The question is at which biaxial strain in the (111) plane the minimum optical phonon frequency of CoSi (P2_13) reaches 196.40 cm⁻¹, within 1.00 cm⁻¹. Calculations with PET-OMat-S+D3(BJ) in UPET provide the answer. Only the settings 0, +0.8, +1.6 and +2.4 % can be examined, as the runs are restricted to these values.

The value obtained at 0 %, the starting point, is 198.59 cm⁻¹.

With the first run placed at one end of the range of settings and its result too high, the remaining candidates all lay on one side, and the following run, at +1.6 %, gave 186.54 cm⁻¹.

Between 0 % and +1.6 % the value passes through the target, so +0.8 % is chosen next. It gives 193.01 cm⁻¹.

Between 0 % and +0.8 %, two adjacent settings among those available, the result passes through the target of 196.40 cm⁻¹ without either one falling within the tolerance. Of these, 0 % is closer, at 198.59 cm⁻¹, and linear interpolation suggests the target would be met at about +0.31 %.